Finding the biaxial strain in the (100) plane at which NbVO4 (Cmmm) reaches a target density

We search for the biaxial strain in the (100) plane at which the density of NbVO4 (Cmmm) equals 5.012 g/cm³ within 0.008 g/cm³, using PET-OMat-S in UPET. Runs can only be done at -1, -0.5, 0, +0.5 and +1 %. Nothing in between is available.

The search begins at 0 %, with a result of 4.949 g/cm³. The value so far is too low. Since stretching a crystal usually lowers its density, the next run moves to -0.5 %, which gives 4.988 g/cm³. Joining the last two results by a straight line gives about -0.81 % for the target. At -1 %, the nearest setting, the result is 5.029 g/cm³. Between the neighbouring settings -1 % and -0.5 % the result passes 5.012 g/cm³, yet neither lands within the tolerance. -1 % is nearer, at 5.029 g/cm³. By straight-line interpolation, the target would be reached at about -0.79 %.

For reference, the runs are collected here in the order in which they were carried out.

```
strain (%)	density (g/cm³)
0	4.949
-0.5	4.988
-1	5.029
```